We want the share of P replaced by N at which InP (zinc blende) has a bulk modulus of 90.5 GPa, within 3.0 GPa. The calculations for this are done with PBEsol in VASP. One practical point before we go on: calculations can be done only at 0, 25, 50, 75 and 100 %.

At 0 %, the first calculation gives 66.8 GPa. Here is what we know so far: the first run used the end of the range, and its value is too low. The remaining settings all lie on one side of it. Trying 50 % next, we get 91.1 GPa. This result is within the tolerance, and we are done after two runs.